The search seeks, among 15 crystals of four elements, one with a mean nearest-neighbour distance of 3.16 Å to within 0.04 Å, calculating each candidate in turn with MACE-MPA-0 in MACE. The table lists the known mean atomic mass of every candidate.

| candidate | structure | mean atomic mass (u) |
|---|---|---|
| Co2Ni6Si3Ge | P3m1 | 52.24 |
| K4CrPtF12 | R-3m | 35.08 |
| CoPtSiGe | P2_1/m | 88.68 |
| ZrTaNbN3 | Cm | 67.85 |
| LaAl4Bi3O12 | Im-3m | 53.29 |
| Cs2AuAsI6 | P4/mmm | 129.91 |
| Nd2VZnO6 | P4/mmm | 50.08 |
| Na2Li2TeO | R3m | 33.91 |
| HfTiSn2O8 | I-42m | 49.31 |
| AuSn2SbO6 | Pmm2 | 65.21 |
| Na4BiSb3Se8 | R-3m | 81.12 |
| Ta2WMoC4 | Pmm2 | 86.22 |
| GaNiCuPt | F-43m | 96.76 |
| Zr2MnCoSe2 | R3m | 75.71 |
| AgAuSeS | R3m | 103.97 |

The choice is guided by earlier results for crystals of four elements, in which the mean nearest-neighbour distance is mostly larger where the mean atomic mass is higher.

For Nd2VZnO6, the first candidate, the mean nearest-neighbour distance comes out as 2.07 Å. To raise the result, AgAuSeS, with a higher mean atomic mass of 103.97 u, is calculated next: 2.46 Å. Since the value is too low, Cs2AuAsI6 follows, with its higher mean atomic mass of 129.91 u. The result is 3.15 Å. This meets the target of 3.16 Å within the tolerance, so the crystal is the one looked for.